## Screening crystals that contain cadmium by their density

Here we search 11 crystals that contain cadmium for one with a density of 5.8 g/cm³, accepting a deviation of 0.1 g/cm³. The calculations, made one candidate at a time, use Stillinger-Weber in LAMMPS.

The following table lists the known mean atomic mass of each crystal.

| candidate | structure | mean atomic mass (u) |
|---|---|---|
| Zn3CdTeSeS2 | Cm | 72.41 |
| ZnCd5SeS5 | P31m | 72.23 |
| Zn6CdTe4Se3 | R3m | 89.43 |
| ZnCd5S6 | P31m | 68.32 |
| Zn3CdTeSe3 | Pmm2 | 84.13 |
| ZnCd4Te5 | R3m | 115.30 |
| ZnCd3TeSe3 | R3m | 95.89 |
| Zn2Cd2Te2SeS | P3m1 | 90.23 |
| Cd4HgS5 | R3m | 81.05 |
| Zn5Cd5Te8S2 | Cm | 98.69 |
| Zn3CdSe4 | Pm | 78.05 |

Earlier results for crystals that contain cadmium show that those with a higher mean atomic mass mostly have a higher density. We use this trend to guide our choice.

We begin with Zn3CdSe4. Its density comes out as 5.4 g/cm³. The result falls short of the target. Following the rule of thumb, we move to a higher mean atomic mass and calculate ZnCd3TeSe3, whose mean atomic mass is 95.89 u. The result is 5.7 g/cm³. Its value matches the target of 5.8 g/cm³ within the tolerance, so this crystal is the one we sought.